## Finding the strain along [0001] under uniaxial stress at which ScInCdO4 (R3m) attains a target mean nearest-neighbour distance

Calculations with SevenNet at the SevenNet-0 level were used to find the strain along [0001] under uniaxial stress for which the mean nearest-neighbour distance of ScInCdO4 (R3m) lies within 0.001 Å of 2.136 Å. Only a fixed set of settings could be run, namely -1.5, 0, +1.5 and +3 %.

The first run, at +3 %, gave 2.152 Å. It is known that stretching a crystal usually moves its atoms apart. Because the current value was too high, this pointed to 0 % as the next setting, and the run there gave 2.136 Å. With this value inside the tolerance, I ended the search, having made two runs.